## Searching among crystals that contain thallium for a chosen maximum zone-centre phonon frequency without LO shift

Which of 11 crystals that contain thallium has a maximum zone-centre phonon frequency without LO shift of 302 cm⁻¹, within 10 cm⁻¹? Calculations with PET-OMat-S in UPET 0.3.1 are run for one candidate at a time.

The table below lists the volume per atom for each candidate. These values come from earlier calculations.

```
candidate,volume per atom (Å³)
Ga2TlAs3 (I-4m2),26.38
TlMo3N (Pm-3m),14.76
Ti3V3Tl2C2 (P-4m2),14.51
MgHfTlAg (F-43m),20.94
TlSbS2 (R-3m),26.34
MgZrTlAg (F-43m),21.18
AlTlSeS (P4/mmm),23.38
TaTlPt (half-Heusler),21.05
CaGaTlN2 (Cm),15.62
Li2MgTl (Heusler),19.19
Tl3BrCl2 (P-6m2),35.92
```

In crystals that contain thallium, the maximum zone-centre phonon frequency without LO shift and the volume per atom have mostly varied in opposite directions in earlier results. The search relies on this tendency when choosing candidates. The calculation begins with MgHfTlAg and yields 194 cm⁻¹. The target lies above this value. The next crystal should have a smaller volume per atom, and CaGaTlN2, at 15.62 Å³, is chosen. Its result is 490 cm⁻¹. The last two results define a straight line that meets the target at a volume per atom near 19.00 Å³. The candidate Li2MgTl, with 19.19 Å³, comes closest. The calculation gives 308 cm⁻¹. It meets the target of 302 cm⁻¹ within the tolerance. The search ends after three runs.